Calculations with Vashishta in LAMMPS 22 Jul 2025 determine the strain along [111] under uniaxial stress at which the uniaxial stress of SiO2 (Fd-3m) comes to −1.48 GPa, within 0.20 GPa. Calculations are available only at -2.4, -1.2, +1.2 and +2.4 %.

At −1.2 %, the first result is −0.76 GPa. The current value is too high. It is known that more stretching needs more tensile stress, so the search moves to −2.4 % and obtains −1.50 GPa. The result is within the tolerance, so the search stops here, after two runs.